Band gap of crystals that contain bromine: search for a target value

Calculations with PBE in SIESTA were made, one candidate at a time, to find which of 15 crystals that contain bromine had a band gap of 3.44 eV within 0.20 eV.

Each candidate's formation energy, known from previous calculations, is shown in the table below.

| candidate | formation energy (eV/atom) |
|---|---|
| Mn2BiBr (P-6m2) | 0.09 |
| Li4I3Br (Pm-3m) | −1.58 |
| HfBrCl (P4/nmm) | −0.83 |
| LuBr2 (fluorite) | −1.49 |
| NiAgAsBr (R3m) | −0.07 |
| Ca4GeBr4 (P-43m) | −1.48 |
| Ag2BrF (Pmmn) | −0.73 |
| Cs2CdPbBr6 (P4/mmm) | −1.52 |
| Na2BrCl (R-3m) | −1.87 |
| Ni2PBr (P3m1) | 0.01 |
| Sr2AgCBr (P4/mmm) | −0.50 |
| Na5Br4F (I4/mmm) | −1.83 |
| CsPbBr3 (Amm2) | −1.57 |
| Cs4PbBr6 (R-3c) | −1.87 |
| Cs8BaPbBr12 (R-3) | −2.04 |

The candidates were ordered using earlier results for crystals that contain bromine: in those, a higher formation energy mostly meant a smaller band gap.

Cs4PbBr6 came first and gave a band gap of 3.99 eV. Too high, so the search moved to a higher formation energy, choosing CsPbBr3 at −1.57 eV/atom. It gave 1.92 eV. A straight line through the last two results put the target at a formation energy of about −1.79 eV/atom. Of the candidates left, Na5Br4F came nearest, at −1.83 eV/atom, and gave 3.50 eV. This crystal met the target within the tolerance, so the search ended here.